# Matching a wanted electron affinity among films with (110) faces

One by one, 8 films with (110) faces can be calculated with HSE06 in the unnamed code. The question is which of them has an electron affinity of 1.66 eV, within 0.09 eV.

The table shows the band gap for every candidate, taken from earlier calculations.

| candidate | crystal structure | film | band gap (eV) |
|---|---|---|---|
| Sr2ZnAsP(110) | Cmc2_1 | 12.2 Å | 1.251 |
| Sr2SnO4(110) | Cmce | 13.0 Å | 3.997 |
| HgZnTe2(110) | I-42d | 13.4 Å | 1.590 |
| MgHgTe2(110) | I-42d | 9.1 Å | 2.204 |
| NbBiO4(110) | Cmc2_1 | 11.3 Å | 3.871 |
| Bi2SeO6(110) | Ccce | 8.0 Å | 4.027 |
| ZrO2(110) | P2_1/c | 7.3 Å | 5.416 |
| AuSbTe(110) | C2/c | 8.4 Å | 0.973 |

Earlier results for films with (110) faces show that those with a larger band gap mostly have a smaller electron affinity. This guides the choice of the next candidate.

For Sr2SnO4(110), the first candidate, the result is 2.25 eV. The result lies above the target. We move to a crystal with a larger band gap, ZrO2(110) (5.416 eV), and get 1.63 eV. This crystal meets the target, and the search stops here.